At which biaxial strain in the (100) plane does the minimum optical phonon frequency of W2MoSi6 (C222) reach 158.8 cm⁻¹, within 1.0 cm⁻¹? Answered by PBEsol calculations in the unnamed code. Settings other than -2.4, -1.2, 0, +1.2 and +2.4 % cannot be run.

First run at 0 %: 155.9 cm⁻¹. The value is below target. One run does not show which way to go, so +2.4 % is tried next, giving 142.0 cm⁻¹. Wrong direction. Next −1.2 %, on the other side: 158.9 cm⁻¹. −1.2 % meets the target: 158.9 cm⁻¹, against 158.8 cm⁻¹, after three runs. Interpolated between the runs, the setting for exactly 158.8 cm⁻¹ is about −1.16 %.